The task is to find the pressure at which BN (P6_3/mmc) has a minimum direct gap of 3.429 eV, to within 0.020 eV. Calculations with PBE, run in GPAW, are used for this. All calculations used structures previously relaxed with rev-vdW-DF2. The admissible settings are 0, 1, 2 and 4 GPa, and no values between them are computed.

The first run, at 0 GPa, gives 3.547 eV. An extreme setting was used first, and the value it produced is above the target. Because no setting lies further out, the search proceeds inward to 2 GPa, which gives 3.330 eV.

From a linear estimate based on the last two runs, the target should be reached at roughly 1.1 GPa. The nearest available setting is 1 GPa, so the next run is made there. It gives 3.429 eV. This is within the tolerance, so the search ends.